### Search among crystals that contain hafnium for a crystal with the wanted formation energy

Among 13 crystals that contain hafnium, we look for one whose formation energy equals −1.48 eV/atom, within 0.10 eV/atom, calculating one candidate after another with PBEsol in Quantum ESPRESSO. For all candidates, the mean atomic mass is available beforehand, as listed below.

| candidate | mean atomic mass (u) |
|---|---|
| HfTiO4 (Cmmm) | 48.39 |
| HfTiSn2O6 (Amm2) | 55.98 |
| HfSiGe4Sn2O16 (P1) | 41.27 |
| Hf3Zn (Pmm2) | 150.21 |
| Zr2Hf3N5 (R-3m) | 78.80 |
| BaCaHf2O6 (Imm2) | 63.04 |
| ZrHf3Ti2C3N3 (P31m) | 66.71 |
| HfWCN (P4/mmm) | 97.09 |
| Hf3Ti2Nb2C7 (Imm2) | 64.36 |
| ZrHfPb2O6 (R3m) | 78.01 |
| Zr3HfGa2 (Fmm2) | 98.60 |
| ScZr3HfAlN2 (P3m1) | 69.01 |
| KLaHfRuO6 (F-43m) | 55.36 |

Among crystals that contain hafnium, a higher mean atomic mass mostly goes with a higher formation energy, according to earlier results. The search uses this to choose among the candidates.

The search begins with BaCaHf2O6. Its formation energy comes out at −3.45 eV/atom. Since the value is too low, the next choice is Zr3HfGa2, with a higher mean atomic mass of 98.60 u. The calculation returns −0.49 eV/atom. A straight line through the last two results puts the target at a mean atomic mass of about 86.71 u. Of the remaining candidates, Zr2Hf3N5 comes nearest (78.80 u) and gives −1.97 eV/atom. To bring the result up toward the target, we choose a higher mean atomic mass: HfWCN with 97.09 u, giving −0.64 eV/atom. The search closes without a result after four runs. To reach −1.48 eV/atom, the crystal needs mean atomic mass between 78.80 u and 97.09 u, according to the results so far and the search rule. The untried candidates all fall outside that range. Of the computed crystals, Zr2Hf3N5 gives the closest value, −1.97 eV/atom.